The question is at which strain along [001] under uniaxial stress the mean nearest-neighbour distance of Ba2TaBiO6 (I4/m) reaches 2.1701 Å, within 0.0007 Å. This is answered by calculations with PET-OMAD-S in UPET 0.3.1. Runs can only be performed at the following settings: -1.2, 0, +1.2 and +2.4 %.

A first calculation was made at 0 %, giving 2.1782 Å.

The value so far is too high. Since stretching a crystal usually moves its atoms apart, the next run uses -1.2 %, which gives 2.1698 Å.

This falls within the tolerance, so the search is complete after two runs.

An interpolation between the calculated points places exactly 2.1701 Å at roughly -1.16 %.